Selection of a crystal by density from crystals of space group R32 that contain oxygen

Among 15 crystals of space group R32 that contain oxygen, one with a density of 6.7 g/cm³, within 0.2 g/cm³, was sought. Candidates were calculated one after another with PBEsol in VASP.

Each candidate's mean atomic mass was available in advance and is tabulated here.

| candidate | mean atomic mass (u) |
|---|---|
| KBe2BO3F2 | 17.1 |
| ScGa3O6 | 35.0 |
| Mg3Zn3Se5O | 56.7 |
| CuSnO3 | 46.1 |
| KBe2BH2O3 | 13.1 |
| CdSnO3 | 55.8 |
| CuSiO3 | 27.9 |
| LaFe2SbO6 | 46.8 |
| NaLi3Ta4O12 | 48.0 |
| VAlO3 | 25.2 |
| KTa2AgO6 | 60.5 |
| SrY2B2O7 | 33.3 |
| AlInO3 | 38.0 |
| La2ZrPbO6 | 67.2 |
| SrZrGa2O6 | 41.4 |

Among crystals of space group R32 that contain oxygen, a higher mean atomic mass had mostly gone with a higher density in earlier results. The search used this as a guide, within crystals of space group R32 that contain oxygen only. First, Mg3Zn3Se5O was calculated. Its density came out as 4.4 g/cm³. The result lay below the target. The next candidate, La2ZrPbO6, had a higher mean atomic mass (67.2 u) and gave 6.6 g/cm³. This was the crystal sought, and the search for 6.7 g/cm³ ended after two runs.